For Te (P3_121), the share of Te replaced by Se is varied until the lattice parameter c reaches 5.80 Å within 0.05 Å, with each run calculated by r2SCAN+D3(BJ) in the unnamed code. The choice is limited to 0, 16.7, 50, 83.3 and 100 %, because runs were possible only at these settings.

We start at 100 %, which gives 5.02 Å. With the first run at the limit of the range and its value too low, only the settings on the far side were left to try. 50 % came next and gave 5.49 Å. A straight line through the last two runs reaches the target at about 17 %. The nearest available setting is 16.7 %, which gives 5.77 Å. This is within the tolerance, so the search ended after three runs.

For reference, the runs above are listed in the table below in the order they were performed.

```
share replaced (%)  c (Å)
100                  5.02
50                   5.49
16.7                 5.77
```